**Matching a set lattice parameter a within a group of crystals of space group P3m1 that contain nitrogen**

Which of 9 crystals of space group P3m1 that contain nitrogen has a lattice parameter a of 2.68 Å, within 0.03 Å? The lattice parameter a is calculated with rev-vdW-DF2 in VASP, one candidate at a time.

Candidates with their known mean atomic mass:

<table>
<tr><th>candidate</th><th>mean atomic mass (u)</th></tr>
<tr><td>CuBiNF</td><td>76.38</td></tr>
<tr><td>Al3B3As2N4</td><td>26.60</td></tr>
<tr><td>Al4In2PN5</td><td>36.55</td></tr>
<tr><td>AlB2PN2</td><td>17.93</td></tr>
<tr><td>AuBBrN</td><td>75.42</td></tr>
<tr><td>Al4In2SbN5</td><td>44.11</td></tr>
<tr><td>Ga3B2SbN6</td><td>36.38</td></tr>
<tr><td>ScB2N3</td><td>18.10</td></tr>
<tr><td>Al4In2AsN5</td><td>40.21</td></tr>
</table>

Earlier results for crystals of space group P3m1 that contain nitrogen show that those with a higher mean atomic mass mostly have a larger lattice parameter a. This guides the choice.

Start with Ga3B2SbN6: 2.93 Å.

To come down, the search turns to a lower mean atomic mass: ScB2N3 (mean atomic mass 18.10 u) yields 2.68 Å.

So this crystal is the one sought.